This section follows a search through 11 crystals that contain boron for an effective electron mass of 0.580 mₑ, with a tolerance of 0.010 mₑ, where each candidate was calculated in turn with PBEsol in Quantum ESPRESSO. Known from earlier work, the minimum direct gap of each candidate appears in the table below.

\begin{tabular}{lrr}
\hline
candidate & structure & minimum direct gap (eV) \\
\hline
ScBN2 & R3m & 2.563 \\
GaBPN & P3m1 & 0.446 \\
GaIn4BN6 & Cm & 0.598 \\
Ga2BP3 & Imm2 & 1.027 \\
GaInB2N4 & Cm & 1.908 \\
YGa4BN6 & P3m1 & 1.779 \\
CsBe2BO3F2 & R32 & 6.104 \\
KBe2BO3F2 & R32 & 6.232 \\
AlBP2 & R3m & 1.450 \\
B3PN2 & Imm2 & 0.472 \\
B2SeC & I-42d & 0.590 \\
\hline
\end{tabular}

Earlier results for crystals that contain boron show that those with a larger minimum direct gap mostly have a larger effective electron mass, and this guided the choice of candidates.

Starting with YGa4BN6, the calculation yields 0.221 mₑ. Being too low, the result leads to CsBe2BO3F2, a candidate with a larger minimum direct gap of 6.104 eV. Its calculation gives 0.503 mₑ. To raise the value, the search moves to a larger minimum direct gap and takes KBe2BO3F2 (6.232 eV), which gives 0.584 mₑ. That matches 0.580 mₑ within the tolerance, so this crystal is the one being looked for.